### Tuning the maximum zone-centre phonon frequency without LO shift of SiO2 (rutile) through the pressure

The aim of this part of the work was to locate the pressure for which the maximum zone-centre phonon frequency without LO shift of SiO2 (rutile) equals 990 cm⁻¹ within a tolerance of 3 cm⁻¹. The calculations were carried out with PBEsol in VASP. Since runs are possible only at 0, 4, 8 and 16 GPa, the answer is restricted to these values.

We began at 4 GPa, where the calculation yields 943 cm⁻¹. This value is too low, and since a single run does not show in which direction to proceed, a second calculation was performed at 8 GPa, giving 959 cm⁻¹. The straight line defined by the last two results crosses the target at approximately 15.8 GPa, so the next run was made at 16 GPa, the nearest available setting. It yields 989 cm⁻¹. The result is thus within the tolerance, and the search concluded after three runs in total.